This search covers 12 crystals that contain strontium. It looks for a bulk modulus of 40.92 GPa, within 4.00 GPa. Each run is an LDA calculation in Quantum ESPRESSO 7.5 for a single candidate. Input data: the volume per atom of each candidate, from earlier calculations.

```
candidate          structure  volume per atom (Å³)
Sr4TeS3                Pm-3m                  28.2
SrCaS2                P4/mmm                  23.7
SrF2                fluorite                  15.1
Sr3SnTe4               Pm-3m                  33.9
SrPb3S4                Pm-3m                  25.1
Sr2CaF6                P-3m1                  14.3
SrLaCu4Si4              Cmmm                  16.2
BaSrPb2O6              Fm-3m                  15.0
SrMgGe          half-Heusler                  27.1
BaSrTi2O6              Fm-3m                  11.9
SrSn3Te4               Pm-3m                  31.5
LiSrH3      cubic perovskite                  10.1
```

Among crystals that contain strontium, a larger volume per atom mostly goes with a lower bulk modulus. Earlier results show this. The search uses it as a guide.

SrCaS2 is calculated first. It gives 62.48 GPa. The value lies above the target. So the next candidate should have a larger volume per atom. Sr4TeS3 is chosen, at 28.2 Å³. Its result is 51.38 GPa. Linear estimate: volume per atom of about 32.4 Å³. Nearest remaining candidate: SrSn3Te4, at 31.5 Å³. Result: 48.55 GPa. Since the value is too high, Sr3SnTe4 follows. Its volume per atom of 33.9 Å³ is larger. The calculation gives 41.05 GPa. The condition is fulfilled by this crystal. No further candidates are examined.